Question: at which pressure does the band gap of HfGeO4 (I4_1/a) reach 4.737 eV, within 0.040 eV? Calculations with optB88-vdW in CP2K 2026.2 are used to find out. All calculations start from structures relaxed with r2SCAN. Runs can be done only at 0, 5, 10 and 20 GPa.

Beginning with 0 GPa, the value comes out at 4.432 eV. With the first run at the end of the range and the result too low, the search can only go one way. 10 GPa comes next and gives 4.661 eV. Right direction, too short a step. The next run at 20 GPa gives 4.846 eV. Result: no setting found. The target, 4.737 eV, lies between what 10 GPa and 20 GPa give. These two are neighbours and both fall outside the tolerance. Of the two, 10 GPa is closer, at 4.661 eV. A linear estimate places the target near 14.1 GPa.